## The pressure at which TiC (rock salt) reaches the wanted volume per atom

You wanted to know what pressure brings the volume per atom of TiC (rock salt) to 10.67 Å³, give or take 0.02 Å³. I ran MEAM calculations in LAMMPS 22 Jul 2025 to find out. The set-up only allows runs at 0, 3, 6 and 9 GPa, so I can't check any intermediate values.

A first calculation at 0 GPa came out at 10.79 Å³. Because pressure lowers the volume per atom, a value that is too high tells you which side of the range to search. I therefore went to 3 GPa and got 10.66 Å³. That falls within the tolerance, so no further runs were needed. Exactly 10.67 Å³ would, by interpolation between the runs, correspond to about 2.77 GPa.